### Finding the pressure at which GaAlN2 (R3m) has the desired lattice thermal conductivity at 300 K

Calculations with PET-MAD-S 1.6, run in UPET, are used to find the pressure that gives GaAlN2 (R3m) a lattice thermal conductivity at 300 K of 164.63 W/(m K) within 1.00 W/(m K). Runs may be made at 0, 1.5, 3 and 4.5 GPa. No other settings are possible.

The search begins at 0 GPa, with a result of 150.33 W/(m K). The first value, obtained at the extreme setting, falls short of the target. Only one side is left open, and the next run, with 3 GPa, gives 165.32 W/(m K). This value meets the tolerance, and no further runs are needed. An interpolation between the runs places the exact target of 164.63 W/(m K) at about 2.86 GPa.